We want the density of AlGaF6 (R-3) to come to 3.57 g/cm³, give or take 0.01 g/cm³, and we look for the biaxial strain in the (0001) plane that does this. Each run is a MACE-MPA-0 calculation in MACE. We can only run the calculation at the following settings: 0, +0.75, +1.5 and +2.25 %.

The first run, at 0 %, gives 3.66 g/cm³. At this point the value is too high. Recall that stretching a crystal usually lowers its density. Following this, we move to +1.5 %, which gives 3.56 g/cm³. This matches the target of 3.57 g/cm³ within the tolerance, so the search stops after two runs.